The task is to find the pressure at which SrZrAl2O6 (R32) has a mean nearest-neighbour distance of 1.923 Å, to within 0.002 Å. Calculations with PET-MAD-S 1.6, performed in UPET 0.3.1, provide the answer. The setup permits calculations at 0, 3, 6 and 12 GPa, and no other values can be chosen.

The run at 0 GPa serves as a starting point and gives 1.958 Å.

It is known that pressure usually brings the atoms closer together. With the present value too high, the search therefore continues with 6 GPa, and the result is 1.940 Å.

The last two runs suggest, by a linear estimate, a setting of about 11.7 GPa. The closest one available is 12 GPa, and it yields 1.924 Å.

This agrees with the target of 1.923 Å within the tolerance, which concludes the search after three runs.